Out of 8 crystals that contain titanium, we wanted the one whose formation energy is -0.772 eV/atom, give or take 0.060 eV/atom. Each candidate was calculated in turn with PET-MAD-S 1.6, using UPET 0.3.1. The table below lists the mean nearest-neighbour distance for each candidate, as known from earlier calculations.

```
candidate           mean nearest-neighbour distance (Å)
Ti4Ge3C (P-43m)                                  2.1974
TiNbCN (C2/m)                                    2.1637
Mg4TiN4 (P-43m)                                  2.0742
Ti4NbN5 (R-3m)                                   2.1233
TiTa (WC type)                                   2.9263
ZrTi2Zn2Sn2 (Fmmm)                               2.7262
Ti3AlN (Pm-3m)                                   2.2298
TiWSi4 (Amm2)                                    2.5213
```

Among crystals that contain titanium, a larger mean nearest-neighbour distance has mostly gone with a higher formation energy in earlier results. I used that to guide the choice. Starting with Ti4Ge3C, the calculated formation energy is 0.153 eV/atom. The value is too high. Going to a smaller mean nearest-neighbour distance leads to Mg4TiN4 at 2.0742 Å, which gives -0.801 eV/atom. This is close enough to the target of -0.772 eV/atom, so the search ends here, after two runs.